# Effective hole mass of Zn5HgSe2S4 (Cm) as a function of share of Zn replaced by Mg

Using PBE in the unnamed code, I searched for the share of Zn replaced by Mg at which Zn5HgSe2S4 (Cm) has an effective hole mass of 0.439 mₑ, within 0.010 mₑ. Only the settings 20, 60, 80 and 100 % are open to calculation here.

A first calculation at 20 % gives 0.411 mₑ. The first run was at an extreme setting and gave a value that was too low. Only settings on one side of it remain, so I continued with 80 %, which gives 0.574 mₑ. The target lies between the results at 20 % and 80 %, so I ran 60 %, which lies between them. It gives 0.485 mₑ. The search ends here without a match. 20 % and 60 % are neighbours among the available settings, and 0.439 mₑ lies between their results. Neither result is within the tolerance. Of the two, 20 % comes closest with 0.411 mₑ. A linear interpolation places the target at about 35 %.